# Searching crystals that contain niobium for a crystal with a chosen mean nearest-neighbour distance

Among 12 crystals that contain niobium, the search looks for one whose mean nearest-neighbour distance comes to 2.792 Å, give or take 0.030 Å, calculating candidates one by one with LAK in VASP 6.6.1.

The mean atomic mass of all candidates is already available and is shown below.

| candidate | structure | mean atomic mass (u) |
|---|---|---|
| NbGe2 | I4/mmm | 79 |
| Zr2NbCN2 | Imm2 | 53 |
| TaNbN2 | P3m1 | 75 |
| NaNbSe2 | P6_3/mmc | 68 |
| TiNbMo2 | F-43m | 83 |
| LiNbO3 | R3c | 30 |
| Sr2ScNbO6 | I4/m | 41 |
| Ba2NbInO6 | Fm-3m | 58 |
| SrLiZrNbO6 | F-43m | 37 |
| NbWSi3Ge | Cm | 72 |
| NbAlO4 | P-4m2 | 31 |
| NbMo2N3 | P-6 | 54 |

Among crystals that contain niobium, the mean atomic mass and the mean nearest-neighbour distance tend to rise together in earlier results, so a higher mean atomic mass points to a larger mean nearest-neighbour distance. This helps decide where to look.

The first candidate is Sr2ScNbO6, and its mean nearest-neighbour distance comes out at 2.138 Å. Being too low, the result points towards a higher mean atomic mass, so NbGe2 is tried next. Its mean atomic mass is 79 u, and it yields 2.805 Å. That is within the tolerance, so this crystal is the one the search was looking for, found after two runs.